## Biaxial strain in the (001) plane required for a target volume per atom in Ni2PdRuGe4 (Pm)

The question considered is which biaxial strain in the (001) plane brings the volume per atom of Ni2PdRuGe4 (Pm) to 15.00 Å³, with a tolerance of 0.01 Å³. It is answered by MACE-MPA-0 calculations in MACE. Results exist for the settings 0, +0.5, +1 and +1.5 % only. Intermediate settings were not computed.

The search begins at +0.5 %, where the result is 14.93 Å³. As stretching a crystal usually gives it more volume, and the value obtained so far was too low, the search continued with +1.5 %. The result was 15.06 Å³. A linear estimate from the last two results places the target near +1.04 %. The closest setting, +1 %, gives 15.00 Å³. This value lies within the tolerance of the target, and the search stops after three runs.